We look for a crystal among 12 crystals of four elements with a maximum zone-centre phonon frequency without LO shift of 258 cm⁻¹, to within 20 cm⁻¹. Each candidate is calculated separately, using PBEsol in VASP.

For each candidate, the volume per atom is already available from earlier calculations. The values are as follows.

| candidate | volume per atom (Å³) |
|---|---|
| KPb2PCl2 (P-6m2) | 28.147 |
| SrPd2BiP (I4mm) | 21.268 |
| ScAl2InN4 (P-42m) | 12.498 |
| AlCdNO (Pmc2_1) | 12.774 |
| Ba2AgClO2 (R-3m) | 25.140 |
| Ba2TiSnO6 (Amm2) | 13.570 |
| Cd3TeSeS (Cm) | 28.842 |
| Al3CoNiRu (P3m1) | 12.081 |
| Zn2Cd2TeS3 (R3m) | 23.930 |
| AlGa2As2N (Imm2) | 18.011 |
| Si2GeSnO8 (Cmm2) | 9.268 |
| WMoSi2Ge2 (P4/mmm) | 14.096 |

To choose the next candidate, the workflow relies on earlier results for crystals of four elements: in these, a larger volume per atom mostly comes with a lower maximum zone-centre phonon frequency without LO shift.

We start with AlCdNO, which gives 739 cm⁻¹.

The result is above the target. We move to a crystal with a larger volume per atom, Cd3TeSeS at 28.842 Å³, and obtain 267 cm⁻¹.

Its result is within the tolerance, so the search stops here with this crystal as the answer.